For MgF2 (fluorite), the pressure that gives a mean nearest-neighbour distance of 2.092 Å within 0.004 Å is determined with r2SCAN, using the unnamed plane-wave code. Calculations can be carried out at 0, 4, 8 and 16 GPa and at no other settings.

At 0 GPa, a value of 2.132 Å is obtained in the first run.

Because pressure usually brings the atoms closer together, and the value so far is too high, the search was moved to 4 GPa. A value of 2.110 Å was found.

From a straight line through the two most recent results, the target is expected near 7.3 GPa. At 8 GPa, the closest available setting, 2.090 Å is obtained.

The result is close enough to 2.092 Å, so the search is ended. In total, three runs were made.